The task is to find a crystal with a work function of 4.335 eV, within 0.020 eV, among 11 films that contain tin. Calculations run one by one with PBEsol in Quantum ESPRESSO 7.5. The following table gives the mean nearest-neighbour distance of each candidate. All values come from earlier calculations.

| candidate | crystal structure | film | mean nearest-neighbour distance (Å) |
|---|---|---|---|
| MnAl2ReSn2(001) | P-4m2 | 18.3 Å | 2.642 |
| AuPdSn8(010) | C222 | 11.6 Å | 2.770 |
| Rh2IrSn(100) | I4/mmm | 5.9 Å | 2.678 |
| CuPtSn2(11-20) | P-3m1 | 8.2 Å | 2.632 |
| SnPb(100) | Pmma | 7.1 Å | 2.926 |
| Ti3Sn(0001) | P6_3/mmc | 4.7 Å | 2.724 |
| PdSn(001) | Pnma | 12.6 Å | 2.657 |
| Al4Cu3Sn2(110) | – | 12 Å, Sn at the surface | 2.482 |
| Mn2FeSn(100) | Ama2 | 4.2 Å | 2.521 |
| Sn2SeS(11-20) | R-3m | 6.2 Å | 2.791 |
| CuAgAuSn(11-20) | P3m1 | 4.2 Å | 2.562 |

Earlier results for films that contain tin show a trend. Those with a larger mean nearest-neighbour distance mostly have a smaller work function. This guides the choice of the next candidate.

CuPtSn2(11-20) is calculated first. It gives 4.638 eV.

The result is above the target. AuPdSn8(010) has a larger mean nearest-neighbour distance (2.770 Å) and is tried next. It gives 4.094 eV.

Drawing a straight line through the last two results gives a mean nearest-neighbour distance of about 2.709 Å. Ti3Sn(0001), at 2.724 Å, is the nearest candidate left. Its result is 4.339 eV.

This crystal fits. The search is complete after three runs.